Calculations with r2SCAN+rVV10 in VASP were used to determine the biaxial strain in the (0001) plane for which CdHgTeS (P3m1) reaches a mean nearest-neighbour distance of 2.632 Å, within 0.002 Å. The available runs are restricted to -2, -1, 0, +1 and +2 %, and intermediate settings were not computed.

The search began at 0 %, where the value is 2.617 Å. The value so far is too low, and since stretching a crystal usually moves its atoms apart, the next run moved to +1 %, which gave 2.625 Å. By a linear estimate from the last two results the target lies near +1.9 %, so the next run was at +2 %, the closest available, giving 2.633 Å. This lies within the tolerance around the target of 2.632 Å, so the search ends after three runs.

The table below lists all runs described above, in the order in which they were made.

| strain (%) | mean nearest-neighbour distance (Å) |
|---|---|
| 0 | 2.617 |
| 1 | 2.625 |
| 2 | 2.633 |